Locating the strain along [100] under uniaxial stress at which Nb2AsP (Pc) reached the desired mean nearest-neighbour distance

In this section, the strain along [100] under uniaxial stress was sought at which the mean nearest-neighbour distance of Nb2AsP (Pc) reached 2.5532 Å to within 0.0009 Å. The runs were made with r2SCAN in VASP 6.6.1. Calculations could be performed at -1.5, -1, -0.5 and 0 %, and at these settings alone.

The value obtained in the first run, at 0 %, was 2.5652 Å. The current result was too high. As stretching a crystal usually moves its atoms apart, the setting was moved to -1 %, where the value came out at 2.5537 Å. The result at -1 %, 2.5537 Å, was close enough to 2.5532 Å, and the search stopped there.